This memo tracks a search over 12 crystals that contain aluminium. Target band gap: 0.363 eV, within 0.070 eV. Runs use LDA in Quantum ESPRESSO, one crystal at a time. Before these calculations, the structures were relaxed with r2SCAN.

Candidates and their known mean atomic mass:

```
candidate      structure  mean atomic mass (u)
Al2Cu3Ag            P3m1                    59
Al4NiCuPt2          Cmmm                    78
ScAlGa2In4O12         P1                    43
Al3AsPN             P3m1                    33
Al5InN6             P3m1                    28
TiAlNiRu            P4mm                    59
Al3GaIn2N6          P3m1                    39
NbAl3             I4/mmm                    43
AlIn3N4               Pm                    53
InAlN2            Pmc2_1                    42
Al3In5N8            C2/m                    48
ScAl2B5N8             Cm                    17
```

Guide for the choice: among crystals that contain aluminium, a higher mean atomic mass has mostly come with a smaller band gap in earlier results.

Start: TiAlNiRu, with a band gap of 0.000 eV. Too low. We choose AlIn3N4, with a lower mean atomic mass of 53 u. It gives 0.350 eV. This crystal fits the target 0.363 eV. The search ends here, after two runs.